At which pressure does the band gap of As2H2C9S2Cl2 (P-1) come to 0.77 eV, within 0.01 eV? Calculations with PBEsol+D3(BJ) in Quantum ESPRESSO answer this. The structures used here come from an earlier relaxation with r2SCAN+D3(BJ). Runs are available only at the following settings: 0, 0.5, 1 and 2 GPa.

The search starts at 0 GPa, which gives 0.81 eV. Since the first value, taken at one end of the available settings, was too high, the remaining candidates all lie on a single side. Next comes 0.5 GPa, and it gives 0.80 eV. A straight line through the last two runs reaches the target at about 2.00 GPa. The nearest available setting is 2 GPa, which gives 0.71 eV. A linear estimate from the last two runs points to about 1.00 GPa. The run is made at 1 GPa, the nearest available setting, and yields 0.77 eV. That is within the tolerance, so the search ends here.